Search over biaxial strain in the (0001) plane for ScGe2SbSe5 (P3m1). Goal: band gap 0.49 eV ± 0.01 eV. Each run uses LDA in GPAW. The crystal structures were relaxed beforehand with rev-vdW-DF2. The available settings are limited to -2.25, -1.5, -0.75 and 0 %.

At -2.25 % the result is 0.28 eV. The first run used the setting at one end of the range, and its value came out too low. That leaves only the settings on one side, so -1.5 % is tried next. It gives 0.39 eV. By a linear estimate the target lies at about -0.82 %. The next run is at the nearest available setting, -0.75 %: 0.49 eV. The target was 0.49 eV. This result is within tolerance, and the search stops here.